### Which of the crystals of space group P-31m has the wanted band gap

The task: among 10 crystals of space group P-31m, find one with a band gap of 3.27 eV, give or take 0.08 eV. Each candidate is calculated separately with HSE06@PBE, using GPAW. The structures used here were relaxed beforehand with PBE. To guide the choice, we use the mean atomic mass, which is known for all candidates:

```
candidate	mean atomic mass (u)
CaSb2O6	42
Li2ZrF6	24
BaSb2O6	53
PbAs2O6	50
SrAs2O6	37
PbSb2O6	61
CdAs2O6	40
CaAs2O6	32
HgAs2O6	50
SrSb2O6	47
```

Earlier results for crystals of space group P-31m show that those with a higher mean atomic mass mostly have a smaller band gap. We use this to guide the choice. We start with CdAs2O6, which gives 3.62 eV. Since the result exceeds the target, the next candidate has a higher mean atomic mass. This is CaSb2O6 (42 u), which gives 4.41 eV. The result for CaSb2O6 moved away from the target, against the rule of thumb. So the mean atomic mass is not all that counts here. Since the result exceeds the target, the next candidate has a higher mean atomic mass. This is SrSb2O6 (47 u), which gives 4.46 eV. The value for SrSb2O6 went the wrong way. This shows that the mean atomic mass is only a rough guide. Since the result exceeds the target, the next candidate has a higher mean atomic mass. This is PbAs2O6 (50 u), which gives 3.29 eV. That matches the target of 3.27 eV, so the search ends with this crystal.